Using r2SCAN in VASP, we look for a crystal with a minimum direct gap of 4.9 eV, within 0.2 eV, among 13 crystals that contain potassium. The candidates are calculated one by one. For each candidate, the formation energy is known from earlier calculations, as shown in the table.

| candidate | structure | formation energy (eV/atom) |
|---|---|---|
| K3ScCl4F2 | I4/mmm | -2.6119 |
| KCdP | P4/nmm | -0.4701 |
| K3SbBr6 | Fm-3m | -1.5013 |
| K3Ta2NbB2O12 | Amm2 | -2.8605 |
| KSb | P2_1/c | -0.5762 |
| K2TeI6 | Fm-3m | -0.9887 |
| K3SiBr7 | P4/mbm | -1.4835 |
| KLaTi2O6 | I-42m | -3.3564 |
| KInF4 | I-4m2 | -2.7492 |
| RbK2SbCl6 | Fm-3m | -1.6505 |
| K4HgP2 | R-3m | -0.4863 |
| KScF4 | I-4m2 | -3.7112 |
| CsK2P | Heusler | -0.3122 |

We pick candidates with one trend in mind. In earlier results for crystals that contain potassium, a higher formation energy mostly came with a smaller minimum direct gap.

Starting with CsK2P, we get a minimum direct gap of 1.8 eV.

That is too low, so the next candidate should have a lower formation energy: K3ScCl4F2, with -2.6119 eV/atom. It gives 5.0 eV.

This lies within the tolerance of the target, so we have found our crystal.